We seek, among 11 films that contain arsenic, one whose ionisation energy is 3.72 eV within 0.05 eV, calculating the ionisation energy of one candidate at a time with r2SCAN in VASP. For each candidate, the band gap is already available from earlier calculations:

```
candidate          crystal structure    film  band gap (eV)
KNa2AsO4(100)                  I-42m   8.6 Å          3.868
In2SbAs(110)                   I-42d  11.2 Å          0.903
Al4AsP3(010)                      Cm   3.9 Å          2.575
SrAgAs(11-20)               P6_3/mmc   8.9 Å          0.470
GaAlAs2(100)                  Pmn2_1  12.2 Å          1.297
AlIn2SbAs2(100)                 Imm2   8.5 Å          1.264
GaIn4As5(11-20)                  R3m   8.5 Å          1.218
Ga3AlAs4(11-20)                 P3m1  10.0 Å          1.623
In2AsP(11-20)                   P3m1   8.4 Å          1.612
Al2GaInSbAs3(010)                 Cm   6.2 Å          0.582
In3Sb2As(010)                   Imm2   6.8 Å          0.572
```

Earlier results for films that contain arsenic show that those with a larger band gap mostly have a higher ionisation energy. This guides the choice among the candidates.

The first candidate is In2AsP(11-20). Its ionisation energy: 5.47 eV.

Too high, so a crystal with a smaller band gap is next: In3Sb2As(010), with band gap 0.572 eV. It gives 4.97 eV.

Too high. Next candidate, smaller in band gap: SrAgAs(11-20) (0.470 eV), with 3.72 eV.

This crystal is the one sought, and the search ends.